Task: find the strain along [001] under uniaxial stress at which Y2Hf2O7 (Fd-3m) has a transverse strain of -0.27 % ± 0.05 %, using SevenNet-0 in SevenNet. Runs can be done only at -2, -1, +1 and +2 %.

The first run, at +2 %, gives -0.49 %. The current result is too low. Because a crystal that is stretched in one direction usually shrinks across it, the step goes to -1 %. It gives 0.26 %. A straight line through the last two results points to roughly +1.1 %. We take +1 %, the nearest setting available, and get -0.25 %. The result is close enough to -0.27 %, and the search ends here.

Below are the runs described above, in order of execution.

| strain (%) | transverse strain (%) |
|---|---|
| 2 | -0.49 |
| -1 | 0.26 |
| 1 | -0.25 |